Tuning the band gap of BaTi2PbO6 (Pmm2) through the biaxial strain in the (010) plane

The task is to determine the biaxial strain in the (010) plane that brings the band gap of BaTi2PbO6 (Pmm2) to 1.979 eV ± 0.006 eV, by calculations with PBE in CP2K 2026.2. The geometries come from an earlier relaxation with PBEsol. The accessible settings are limited to -1.6, -0.8, 0, +0.8 and +1.6 %.

The search begins at −0.8 %, which gives 1.883 eV. A second point is needed, as the first is too low and says nothing about the trend. At 0 % the value is 1.944 eV. A straight line through the last two runs reaches the target at about +0.46 %. The nearest available setting is +0.8 %, which gives 1.977 eV. With the target at 1.979 eV, the result falls within the tolerance. The search therefore stops.